Finding the biaxial strain in the (110) plane that gives Si (diamond) a chosen strain normal to the plane

The question is which biaxial strain in the (110) plane gives Si (diamond) a strain normal to the plane of -0.5 %, with a tolerance of 0.1 %. Runs with Hartree-Fock in VASP settle it. Our calculations admit no settings other than -3, -1.5, +1.5 and +3 %.

The search opens with a run at +3 %. It yields -1.0 %. The value so far is too low. Since a crystal that is stretched in a plane usually gets thinner across it, the next run moves to -1.5 %, which gives 0.6 %. Drawing a straight line through the last two results, we expect the target at about +1.6 %. The nearest setting we can use is +1.5 %, which yields -0.5 %. Here the result reaches the target of -0.5 % within the tolerance, and the search ends.